In this protocol the strain along [1-100] under uniaxial stress is varied until the transverse strain of ZrMoN2 (P-3m1), calculated with PBE in VASP 6.6.1, matches 0.467 % within 0.050 %. Within the present set of calculations, the setting can take only the values -2, -1, +1 and +2 %, and values in between are not accessible.

A first calculation at -1 % gives a value of 0.239 %. As the current result is too low and a crystal that is stretched in one direction usually shrinks across it, the search continues on the side this indicates, with -2 %. That run gives 0.478 %. The target of 0.467 % is thus met within the tolerance, which concludes the search. An interpolation between the calculated points indicates that the value would equal 0.467 % at roughly -1.95 %.